Which of 10 crystals of four elements has a bulk modulus of 33.0 GPa within 1.0 GPa? To answer this, candidates were calculated one after another using PET-OMat-S+D3(BJ) as implemented in UPET.

The following table lists, for each candidate, the mean nearest-neighbour distance established in earlier calculations.

\begin{tabular}{lr}
\hline
candidate & mean nearest-neighbour distance (Å) \\
\hline
In4AsP2N (R3m) & 2.43 \\
BiSbTe2S (C2/m) & 2.95 \\
Zn4Te2SeS (Pm) & 2.44 \\
Cd2GeSnP4 (Aem2) & 2.39 \\
Ga4TeSe2S (R3m) & 2.47 \\
GaIn3Sb3As (Aem2) & 2.65 \\
Bi3Sb3Te5Se4 (Cm) & 2.94 \\
Mo4Te3Se4S (P3m1) & 2.56 \\
W4TeSe6S (Cm) & 2.52 \\
CsRbSn2I6 (P4/mmm) & 3.34 \\
\hline
\end{tabular}

For crystals of four elements, earlier calculations indicate that the bulk modulus is mostly lower where the mean nearest-neighbour distance is larger. This relation informed the order in which candidates were examined. The calculation for GaIn3Sb3As, the first candidate, gives 46.1 GPa. As the result exceeds the target, we turned to Bi3Sb3Te5Se4, whose mean nearest-neighbour distance is larger (2.94 Å). The calculated value is 33.6 GPa. Its value matches the target of 33.0 GPa within the tolerance, so this is the crystal being looked for.